### The pressure that brings Ga2In4As5P (P3m1) to a chosen density

At what pressure does the density of Ga2In4As5P (P3m1) reach 5.759 g/cm³, within 0.020 g/cm³? Calculations with LDA in CP2K 2026.2 answer the question. Runs were possible at a fixed set of values, namely 0, 1.5, 3 and 4.5 GPa.

The first run, at 3 GPa, gives 5.712 g/cm³. A known effect guides the next step: pressure raises the density. The value so far is too low. So the search moves to 4.5 GPa. That run gives 5.822 g/cm³. The target of 5.759 g/cm³ sits between two neighbouring settings, 3 GPa and 4.5 GPa. Both results stay outside the tolerance. So the search ends without a hit. The closest result belongs to 3 GPa: 5.712 g/cm³. A straight line between the two points meets the target at about 3.6 GPa.